The biaxial strain in the (0001) plane at which the volume per atom of Co5CuPt2 (P3m1) reaches 12.097 Å³, within 0.009 Å³, is sought by calculations with EAM in LAMMPS 22 Jul 2025. Runs are possible only at the following settings: 0, +0.5, +1 and +1.5 %.

A value of 12.028 Å³ results from the initial run at 0 %. The value obtained so far is too low. Since stretching a crystal usually gives it more volume, +1 % was run next, and 12.155 Å³ was obtained. From a straight line through the two most recent results, the target is expected near +0.54 %. At +0.5 %, the closest available setting, 12.093 Å³ is obtained. The result is close enough to 12.097 Å³, so the search is ended. In total, three runs were made.